Which of 9 crystals that contain lead has an effective electron mass of 0.28 mₑ, within 0.01 mₑ? Candidates are calculated one at a time, using PW91 in VASP 6.6.1.

Each candidate has a band gap from earlier calculations. These are listed below.

| candidate | band gap (eV) |
|---|---|
| SnPbB2O6 (R-3) | 3.124 |
| TaPb2BiO6 (Fm-3m) | 0.659 |
| SrSn2PbO6 (Fm-3m) | 1.083 |
| TaTlPb2O6 (Fm-3m) | 2.053 |
| PbSe (rock salt) | 0.395 |
| SrTiSnPbO6 (Pmmm) | 2.521 |
| TiSnPb2O6 (Amm2) | 1.727 |
| PbTe (rock salt) | 0.807 |
| Y2TiPbO6 (R32) | 1.434 |

Among crystals that contain lead, a larger band gap mostly goes with a larger effective electron mass. Earlier results show this. The choice of candidate follows it.

1. The search starts with SrTiSnPbO6. The result is 0.39 mₑ.
2. The result is too high. Next is TaTlPb2O6, with a smaller band gap (2.053 eV). It gives 0.28 mₑ.

This crystal fits the requirement. No further candidates are needed.